For GdNi5 (P6/mmm), the maximum atomic spin moment depends on share of Ni replaced by Co. Which value gives 6.854 μB, within 0.006 μB? WC calculations in FLEUR decide. The geometry was not relaxed here. That step used PBEsol beforehand. The choice of settings is fixed. Calculations can be done at 0, 20, 60, 80 and 100 %, and at no other values.

At 0 %, the first run gives 6.893 μB.

At the end of the range, the first run gave a value that is too high. That leaves settings on one side only. Next is 20 %, which gives 6.852 μB. At 20 %, the result of 6.852 μB meets the target. In total, two runs were made.